For TaNbC2 (P-6m2), the biaxial strain in the (0001) plane that brings the volume per atom to 10.86 Å³ within 0.02 Å³ was sought through calculations with LDA in the unnamed plane-wave code. Calculations can be performed only at the following settings: -2.4, -1.6, -0.8 and 0 %.

Initially, a value of 11.13 Å³ was obtained at 0 %. Because stretching a crystal usually gives it more volume, a value that is too high indicates on which side the next setting should lie. Accordingly, -1.6 % was tried, with a result of 10.85 Å³. With this, the target was reached to within the tolerance after two runs in total.